### Biaxial strain in its plane and the film height of ScSbSe3 (single layer)

This part of the data set records a search for the biaxial strain in its plane that brings the film height of ScSbSe3 (single layer) to 6.43 Å, to within 0.01 Å, using calculations with PET-OMAD-S in UPET. Because runs are possible only at -0.8, 0, +0.8 and +1.6 %, any setting outside this list lies beyond what the data set can address.

Starting at 0 %, the value obtained is 6.54 Å. Being too high, this first value calls for a second run to find the direction. At +0.8 % the result is 6.49 Å.

A straight line through the last two runs reaches the target at about +1.76 %. The nearest available setting is +1.6 %, and the run there gives 6.43 Å. With this the search was complete, since the result is within the tolerance.

Each run mentioned in this section appears in the table below, arranged in the order of execution.

| strain (%) | height (Å) |
|---|---|
| 0 | 6.54 |
| 0.8 | 6.49 |
| 1.6 | 6.43 |